The surface energy of Ti (hcp) depends on the thickness of a film with (0001) faces. Using PET-OMat-S in UPET, we search for the setting that brings it to 1.710 J/m², within 0.003 J/m². Runs are available at 4.6, 9.3, 13.9 and 18.6 Å and at no other settings.

The run at 18.6 Å serves as a starting point and gives 1.720 J/m². An initial value above the target, obtained at the limit of the range, left settings on only one side to try. Next was 9.3 Å: 1.712 J/m². This agrees with the target of 1.710 J/m² within the tolerance, which concludes the search after two runs.